Using PBE in CP2K, we determine the biaxial strain in the (0001) plane at which Zn3Cd2SeS4 (R3m) attains a density of 4.539 g/cm³, to within 0.020 g/cm³. We compute this quantity only at -3.6, -2.4, -1.2 and 0 %.

Starting at 0 %, we obtain a value of 4.491 g/cm³. So far the value is too low. The known trend that stretching a crystal usually lowers its density points toward -2.4 %, and the run there produces 4.641 g/cm³. A straight line through the last two runs reaches the target at about -0.8 %. The nearest available setting, -1.2 %, gives 4.566 g/cm³. The results for -1.2 % and 0 % enclose the target of 4.539 g/cm³, but the available settings do not allow a closer approach. The nearest result comes from -1.2 % and equals 4.566 g/cm³. Linear interpolation gives an estimate of about -0.8 % for the target.